A target Young's modulus of 452 GPa, with a tolerance of 8 GPa, is set for GeO2 (rutile). The required share of Ge replaced by Si is located by calculations with PET-OMAD-S in UPET 0.3.1. No settings other than 0, 25, 50, 75 and 100 % can be used for runs.

A first run is made at 50 % and gives 394 GPa. A second run at 75 % is needed, because the first value is too low and one run gives no direction. It yields 452 GPa. The tolerance is met, and the search is concluded after two runs.